The biaxial strain in the (100) plane at which SnO2 (rutile) reaches a chosen band gap

The band gap of SnO2 (rutile) depends on the biaxial strain in the (100) plane, and the task is to find the setting at which it equals 1.071 eV within 0.010 eV. All calculations use WC in GPAW 26.7.0. For this question, the available settings are -0.75, 0, +0.75 and +1.5 %. Runs at any setting in between cannot be made.

The search begins at +1.5 %, where the result is 0.841 eV. With the first run at an extreme setting and its value too low, all remaining choices lay on one side. Of these, +0.75 % was taken next. Its result was 0.912 eV. A linear estimate from the last two points puts the target at roughly -0.93 %. The next run is therefore made at -0.75 %, the nearest available setting, and gives 1.076 eV. With 1.076 eV at -0.75 %, the target of 1.071 eV is met, after three runs in total.